**Which of the crystals of three elements has the wanted volume per atom**

Which of 12 crystals of three elements has a volume per atom of 12.3 Å³, within 0.6 Å³? We calculate the volume per atom for one candidate at a time with PBEsol in the unnamed code.

The following table gives the known mean atomic mass for each candidate.

```
candidate  structure  mean atomic mass (u)
HfAgSn         P-62m                   135
InAu2Pd         P3m1                   154
TaIrO4          Cmmm                    73
MnBiO3           R3c                    62
Li8S3O         Pm-3m                    14
YSc2N3        I4/mmm                    37
VWB4            Pmmm                    46
NiSbS          P2_13                    71
GaIn3Te4       I-42m                   116
Ga4PN3          P3m1                    44
ZnIn2Se4         I-4                    87
Si3SnC2       Cmc2_1                    38
```

For crystals of three elements, earlier results link a higher mean atomic mass to a larger volume per atom in most cases. The choice of candidates follows this rule.

1. The search begins with Ga4PN3, which gives 13.3 Å³.
2. We need a lower value and therefore a lower mean atomic mass. The next candidate, YSc2N3 (37 u), yields 12.3 Å³.

With this result the target of 12.3 Å³ is met, and the search among the crystals is complete.